The task: find the biaxial strain in the (001) plane at which Fe2Co2NiPt (P4mm) has a mean nearest-neighbour distance of 2.4349 Å, within 0.0010 Å. We calculate with EAM in LAMMPS. Runs are available at -2.4, -1.2, 0, +1.2 and +2.4 % and at no other setting, so the answer must be one of these.

We start with +2.4 % and obtain 2.4567 Å. The value so far is too high. Since stretching a crystal usually moves its atoms apart, we move to 0 %, which gives 2.4405 Å.

If we draw a straight line through the last two results, it hits the target near -0.8 %. At -1.2 %, the nearest setting, we obtain 2.4345 Å. With this value inside the tolerance, the search is complete after three runs.